Finding the biaxial strain in the (001) plane that gives CdAu (CsCl type) a target Fermi velocity

Which biaxial strain in the (001) plane brings the Fermi velocity of CdAu (CsCl type) to 14.56 ×10⁵ m/s within 0.02 ×10⁵ m/s? LDA+SOC runs in Elk decide it. Relaxation of the structures was done earlier, with PBEsol. Choice of setting is restricted to 0, +0.8, +1.6 and +2.4 %.

Run 1, at 0 %, gives 14.90 ×10⁵ m/s. Too high at the first run, which used the outermost setting. The next run therefore uses +1.6 % and gives 14.71 ×10⁵ m/s.

By a linear estimate the target lies at about +2.86 %. Next run at +2.4 %, the nearest setting: 14.56 ×10⁵ m/s. That meets the target of 14.56 ×10⁵ m/s within tolerance after three runs. Search complete.

The runs are collected in the table below, earliest first.

| strain (%) | mean Fermi velocity (×10⁵ m/s) |
|---|---|
| 0 | 14.90 |
| 1.6 | 14.71 |
| 2.4 | 14.56 |